**A screen of crystals that contain germanium by band gap**

Our aim was to find a candidate among 14 crystals that contain germanium with a band gap within 0.200 eV of 5.103 eV. The calculations were done one crystal at a time in GPAW with HSE06@PBE. The structures we used were relaxed beforehand with a different method, PBEsol. For every candidate the mean atomic mass is already known, and we list it here.

| candidate | mean atomic mass (u) |
|---|---|
| GeSnSe4 (I-4) | 85 |
| SiGeSnO6 (P2) | 35 |
| Hf2GeSnO8 (Cmmm) | 56 |
| ZnGeO3 (R3c) | 37 |
| Zn2GeO4 (I-42d) | 38 |
| Hf3Si2Ge2SnO16 (Pmm2) | 46 |
| CsGeCl3 (P2_1/m) | 62 |
| GeSnTeSe (R3m) | 99 |
| CaMgGe (half-Heusler) | 46 |
| Si7Ge5 (Cm) | 47 |
| WGe2O5 (C2/m) | 51 |
| MgGeO3 (Pnma) | 29 |
| LiAlGeO4 (I-4) | 24 |
| Si6GeSnO16 (Immm) | 26 |

Previous results for crystals that contain germanium suggest that the mean atomic mass and the band gap tend to move in opposite directions: a higher mean atomic mass mostly means a smaller band gap. We let this guide our choice.

1. We started with CaMgGe, which gives 1.136 eV.
2. Since this is too low, the next candidate should have a lower mean atomic mass. We chose LiAlGeO4 (24 u) and got 5.917 eV.
3. Following a straight line through the last two points, the target should be at a mean atomic mass of roughly 28 u. MgGeO3 (29 u) is the closest remaining candidate, and it gives 4.596 eV.
4. From a straight line through the last two results, the target lies at a mean atomic mass of about 27 u. The nearest candidate left is Si6GeSnO16, with 26 u, giving 5.629 eV.

We made four runs in total and did not find the crystal we were after. From what we have seen so far, and following the rule that guided the search, its mean atomic mass should be somewhere between 26 u and 29 u. Unfortunately, no candidate we have not tried yet lies between those two values. The best we managed was 4.596 eV, for MgGeO3.